Among 11 crystals that contain germanium, which one has a minimum direct gap of 1.458 eV, within 0.100 eV? I find out with LDA calculations in GPAW, one crystal at a time. For the structures themselves I relied on a prior relaxation with PBE. The mean atomic mass of each candidate is already known and listed below.

```
candidate           mean atomic mass (u)
Ge2SnS3 (Cm)                          60
ZrHfGe2O6 (P4/mmm)                    51
ZrGeO4 (P-4m2)                        38
SiGeO4 (P2_1)                         27
MgGeO3 (C2/c)                         29
Mg2ZrGeO6 (R3)                        31
Ge2SnTe3 (Cm)                        108
ZrGeO4 (Cmmm)                         38
ZnGeN2 (P2_1/c)                       42
SiGe2PbO8 (P3)                        42
GeSnO4 (Cmmm)                         43
```

For crystals that contain germanium, a higher mean atomic mass has mostly gone with a smaller minimum direct gap in earlier results, and this guides my choice. For Ge2SnTe3, the first candidate, I get a minimum direct gap of 0.405 eV. Too low. The next candidate should have a lower mean atomic mass, so I pick ZrHfGe2O6 (51 u), which gives 1.362 eV. So this crystal is the one I wanted, and I stop here.